We determine, through calculations with vdW-DF-cx in SIESTA 5.4.2, the share of Rb replaced by Cs at which the lattice parameter a of RbCl (CsCl type) equals 4.03 Å within 0.01 Å. Only the settings 0, 25, 50, 75 and 100 % were available for the calculations, and any answer must be drawn from them.

We begin at 50 %, which yields 3.96 Å.

This is too low, and a single run does not show which way to go, so a second run is made at 0 %. It gives 3.87 Å.

A linear estimate from the last two runs points to about 89 %, so we run at 100 %, the closest available setting, and obtain 4.03 Å.

This lies within the tolerance, so the search ends here.